The density of FeReAs (P-62m) should reach 13.15 g/cm³ within 0.02 g/cm³. The pressure is varied to find the point. Method: MACE-MPA-0, program: MACE 0.3.16. The choice is limited to 0, 2.5, 5, 7.5 and 10 GPa. Runs at other settings are not possible.

The search starts at 0 GPa, which gives 13.05 g/cm³. Current value: too low. Since pressure raises the density, the search moves toward 2.5 GPa. The run at 2.5 GPa gives 13.16 g/cm³. This is close enough. The search is complete after two runs. An interpolated estimate for exactly 13.15 g/cm³: about 2.27 GPa.